### Target Fermi velocity of MnFe3 (Pmm2): search over biaxial strain in the (010) plane

For MnFe3 (Pmm2), the biaxial strain in the (010) plane is varied until the Fermi velocity is 3.09 ×10⁵ m/s within 0.01 ×10⁵ m/s. All runs use PBEsol in VASP 6.6.1. Runs are possible only at the following settings: -1.6, -0.8, 0, +0.8 and +1.6 %.

First run at -1.6 %: 3.14 ×10⁵ m/s. Run one, at the limit of the range, gave too high a value, which leaves the settings on one side. Of these, -0.8 % is next and yields 3.10 ×10⁵ m/s. That meets the target: -0.8 %, with 3.10 ×10⁵ m/s.